The task is to find the biaxial strain in the (0001) plane at which the strain normal to the plane of LaAl2Ge2 (P-3m1) reaches 1.323 %, within 0.100 %. Calculations with PBE in CP2K answer it. Only -1.5, -0.75, +0.75 and +1.5 % can be used. Other settings are not available for runs.

The search starts at +0.75 %. The result is -0.603 %. The value so far is too low. It is known that a crystal that is stretched in a plane usually gets thinner across it. The next setting is therefore -0.75 %. It gives 0.645 %.

A linear estimate from the last two runs points to about -1.56 %. The closest setting that can be used is -1.5 %. The result there is 1.323 %. That is close enough to 1.323 %. No further runs are needed.